Biaxial strain in the (001) plane as a route to a target band gap in Cs3RbCl4 (Cmmm)

The question here is the biaxial strain in the (001) plane at which Cs3RbCl4 (Cmmm) attains a band gap of 4.832 eV, within 0.010 eV, and it is answered by calculations with PBE in VASP. Runs could be performed at -1, 0, +1 and +2 % and at no other settings.

A first calculation at 0 % gives 4.933 eV.

A second run at +1 % is needed, because the value is too high and one run does not reveal which way to move. It gives 4.836 eV.

Since this is within the tolerance of the target value, the search was complete after two runs.